Among 13 crystals that contain tin, we searched for one with a transverse speed of sound of 4.259 km/s, within 0.100 km/s, calculating the transverse speed of sound with SevenNet-l3i5 in SevenNet 0.13.0 for one candidate at a time.

Earlier calculations had provided the volume per atom for every candidate, as summarised in the following table.

\begin{tabular}{lr}
\hline
candidate & volume per atom (Å³) \\
\hline
SiGe2Sn3N8 (C2) & 13.25 \\
Pd2Pt2GeSn (Pmmm) & 18.42 \\
NiCu4Au3Sn4 (Amm2) & 17.98 \\
Zr10AlIn6Sn (P-31m) & 22.33 \\
SiGe2SnO8 (P2) & 9.76 \\
CaSnBi2O6 (R-3) & 15.58 \\
Ni3Pd3Sn2 (Pmm2) & 15.03 \\
Si6SnC5 (P31m) & 12.95 \\
GeSnPb2 (P3m1) & 35.03 \\
Sn2Te3Se (R-3m) & 33.78 \\
Ag3Au5Sn8 (C2/m) & 23.80 \\
Ca6SiSnO2 (P4/mmm) & 21.89 \\
Cu5PdSn2 (Pmm2) & 14.78 \\
\hline
\end{tabular}

Among crystals that contain tin, a larger volume per atom had mostly gone with a lower transverse speed of sound in earlier results, and this was used to select the next candidate.

First, 3.203 km/s was obtained for SiGe2Sn3N8. Since the value fell short of the target, the next candidate was chosen with a smaller volume per atom. The calculation for SiGe2SnO8 (9.76 Å³) yielded 4.340 km/s. The result met the target of 4.259 km/s within the tolerance, and this crystal was taken as the one sought.